The aim is to find the strain along [0001] under uniaxial stress that gives Sc2AlBiO6 (R3) a transverse strain of −0.43 %, within 0.05 %. This is worked out with a series of calculations using PBEsol in Quantum ESPRESSO. The possible settings are -2, -1, +1 and +2 %. Runs at other values are not an option.

The search opens at −2 %, with a result of 0.53 %. The value so far is too high. Since a crystal that is stretched in one direction usually shrinks across it, the next setting to try is −1 %, which gives 0.27 %.

A linear estimate from the last two runs points to about +1.7 %. The nearest setting we can use is +2 %, and it gives −0.52 %. With the target caught between −1 % and +2 %, +1 % is the natural next step. It gives −0.26 %. The search ends without a match. Settings +1 % and +2 % sit next to each other and bracket the target of −0.43 %, but both results miss it by more than the tolerance. Of the two, +2 % comes closer, with −0.52 %. Drawing a straight line between them puts the target at roughly +1.7 %.